The search looks among 9 crystals that contain zinc for one with a minimum optical phonon frequency of 53.1 cm⁻¹, within 4.0 cm⁻¹. Candidates are calculated one by one with PBE in the unnamed plane-wave code.

The table lists the bulk modulus of each candidate from earlier calculations.

<table>
<tr><th>candidate</th><th>bulk modulus (GPa)</th></tr>
<tr><td>Mg2ZnCdSe4 (Pm)</td><td>47.02</td></tr>
<tr><td>CaZn3O4 (Pm)</td><td>108.44</td></tr>
<tr><td>NbZn3 (Cu3Au type)</td><td>122.79</td></tr>
<tr><td>ZnGaTlO4 (R3m)</td><td>139.59</td></tr>
<tr><td>ZnPbSeS (R3m)</td><td>40.09</td></tr>
<tr><td>Zn3TeS2 (I-4m2)</td><td>58.28</td></tr>
<tr><td>Mn2ZnPd (P4/mmm)</td><td>106.02</td></tr>
<tr><td>LiZnFe2As2 (P4mm)</td><td>96.45</td></tr>
<tr><td>ZnAgPt2 (P4/mmm)</td><td>162.52</td></tr>
</table>

The choice among crystals that contain zinc is guided by earlier results. Within crystals that contain zinc, a higher bulk modulus mostly comes with a higher minimum optical phonon frequency. The first candidate is NbZn3, with a minimum optical phonon frequency of 143.5 cm⁻¹. Too high, so the search moves to a lower bulk modulus. ZnPbSeS, with 40.09 GPa, gives 39.2 cm⁻¹. The last two results, joined by a straight line, point to a bulk modulus of about 51.11 GPa. Mg2ZnCdSe4, at 47.02 GPa, is the closest left and gives 41.9 cm⁻¹. Since the value is below the target, Zn3TeS2 is chosen for its higher bulk modulus of 58.28 GPa. Its result is 60.2 cm⁻¹. The results so far and the rule guiding the search place the wanted crystal at a bulk modulus between 47.02 GPa and 58.28 GPa. No untried candidate falls in this range. The closest result was that of Zn3TeS2, at 60.2 cm⁻¹.